The question was at which pressure the density of Hf4CN3 (I4/mmm) reaches 13.78 g/cm³, to within 0.04 g/cm³. I've tried to answer it with PBEsol calculations in VASP 6.6.1. I should mention that I'm limited to 0, 4, 8, 12 and 16 GPa, and runs at any other setting aren't possible.

To begin with I did a run at 16 GPa and got 14.53 g/cm³.

So far the value had come out too high. As pressure raises the density, the sensible next step was 8 GPa, and that run gave 14.18 g/cm³.

A linear estimate from the last two points puts the target at roughly -1.1 GPa, so the next run was at 0 GPa, the closest available setting, giving 13.80 g/cm³.

That falls within the tolerance, so no further runs were needed.